The question addressed here was at which pressure the band gap of Zr3HfO8 (Pmmm) would equal 3.32 eV to within 0.01 eV. It was answered with optB88-vdW calculations in SIESTA 5.4.2. The grid of settings comprised 0, 3, 6 and 9 GPa only.

A first calculation was made at 9 GPa and gave 3.35 eV.
Since the result from the extreme setting used first was too high, all remaining candidates lay on one side of it. The run with 3 GPa followed and yielded 3.29 eV.
A linear estimate from the last two runs placed the target near 6.0 GPa, so the next run was made at 6 GPa, the closest available setting. It gave 3.32 eV.
The value was within the tolerance, and the search was complete after three runs.

In the order of execution, the runs described in this section were as follows.

```
pressure (GPa),band gap (eV)
9,3.35
3,3.29
6,3.32
```